Nb2N (P-31m): solving for the biaxial strain in the (0001) plane at a wanted density

For Nb2N (P-31m), I searched for the biaxial strain in the (0001) plane that gives a density of 8.62 g/cm³ within 0.02 g/cm³, using PBEsol in the unnamed code. There are no runs outside -2.4, -1.2, 0, +1.2 and +2.4 %, so intermediate settings cannot be checked.

A first run at 0 % yields 8.38 g/cm³. Current result: too low. Stretching a crystal usually lowers its density, so the correction points one way, and -1.2 % is the next run. It gives 8.51 g/cm³.

Fitting a line through the last two results puts the target near -2.2 %. I ran the nearest setting, -2.4 %: 8.62 g/cm³. That meets the target: -2.4 % gives 8.62 g/cm³, after three runs.